Which pressure gives V (bcc) a density of 6.578 g/cm³ within 0.030 g/cm³? Runs with PET-OMat-S in UPET answer this. The available settings are limited to 0, 4, 8, 12 and 16 GPa.

Starting at 0 GPa, the result is 6.296 g/cm³. Current value: too low. Because pressure raises the density, the search moves to 8 GPa and obtains 6.582 g/cm³. The search is complete after two runs, as this result lies within tolerance. The setting for exactly 6.578 g/cm³, interpolated between runs, is about 7.89 GPa.